Adjusting pressure to reach a target density in GeSb2Te4 (I-4m2)

This section finds the pressure at which the density of GeSb2Te4 (I-4m2) comes to 6.218 g/cm³, within 0.010 g/cm³, using calculations with MACE-MPA-0 in MACE. Calculations are available only at 0, 0.5, 1, 1.5 and 2 GPa.

The calculation at 0.5 GPa, the first in the series, gives 6.188 g/cm³. So far the value is too low. It is known that pressure raises the density, and this points to 1 GPa as the next setting. The calculation there gives 6.262 g/cm³. No available setting meets the target of 6.218 g/cm³. Its value lies between the results for the neighbouring settings 0.5 GPa and 1 GPa, but both miss the tolerance. The nearest is 0.5 GPa, at 6.188 g/cm³, and a linear interpolation places the target at about 0.70 GPa.